## Searching crystals that contain magnesium for a target refractive index

The refractive index should be 1.834, within 0.020. Candidates: 9 crystals that contain magnesium, calculated in turn with r2SCAN in the unnamed plane-wave code. Each candidate's band gap is already known from earlier calculations, as listed below.

```json
[
  {"candidate": "Mg2SiGeO6 (C2/m)", "band gap (eV)": 4.57},
  {"candidate": "CaMgC4 (Cmmm)", "band gap (eV)": 2.28},
  {"candidate": "MgZn3Se2S2 (C2)", "band gap (eV)": 2.53},
  {"candidate": "MgBe4CdTe6 (P3)", "band gap (eV)": 2.52},
  {"candidate": "MgTe (zinc blende)", "band gap (eV)": 3.11},
  {"candidate": "Mg4BeCdTe6 (Cm)", "band gap (eV)": 2.80},
  {"candidate": "CaMgSn2O6 (R3)", "band gap (eV)": 3.47},
  {"candidate": "La2MgTiO6 (R-3)", "band gap (eV)": 3.70},
  {"candidate": "MgGeO3 (R-3)", "band gap (eV)": 4.86}
]
```

In earlier results for crystals that contain magnesium, band gap and refractive index mostly move in opposite directions: a larger band gap goes with a lower refractive index. The next candidate is chosen on that basis.

Starting with La2MgTiO6: 2.202. The result is too high. Moving to a larger band gap, MgGeO3 at 4.86 eV gives 1.838. This crystal is the one that was looked for, and the search ends.